## Tuning the mean nearest-neighbour distance of HfAu2 (I4/mmm) by pressure

At which pressure does HfAu2 (I4/mmm) have a mean nearest-neighbour distance of 2.8315 Å, within 0.0020 Å? We answer this question with PBEsol calculations in VASP. Our runs are limited to the settings 0, 2, 4 and 8 GPa.

We begin with a run at 0 GPa, which gives 2.8704 Å. The current value is too high, and pressure usually brings the atoms closer together. The next setting is therefore 2 GPa. It returns 2.8599 Å. A straight line through the last two runs reaches the target at about 7.4 GPa. The nearest available setting is 8 GPa, which gives 2.8305 Å. This meets the target of 2.8315 Å within the tolerance, and the search finishes after three runs.